Setting the maximum zone-centre phonon frequency without LO shift of ZrRu (CsCl type) by biaxial strain in the (001) plane

Calculations with PET-MAD-S 1.6 in UPET are used to locate the biaxial strain in the (001) plane at which the maximum zone-centre phonon frequency without LO shift of ZrRu (CsCl type) equals 164.7 cm⁻¹ to within 1.0 cm⁻¹. Runs are available only at -3, -1.5, 0, +1.5 and +3 %.

The search starts at 0 %, where the value is 168.0 cm⁻¹. Since the result lies above the target and the direction of change is not yet known, a second run follows at +1.5 %: 161.2 cm⁻¹. Neither 0 % nor +1.5 % gives a result within the tolerance, although the target of 164.7 cm⁻¹ falls between them. These are neighbouring settings, so no other choice remains. The closest result is 168.0 cm⁻¹, for 0 %, and a straight line between the two points reaches the target at about +0.7 %.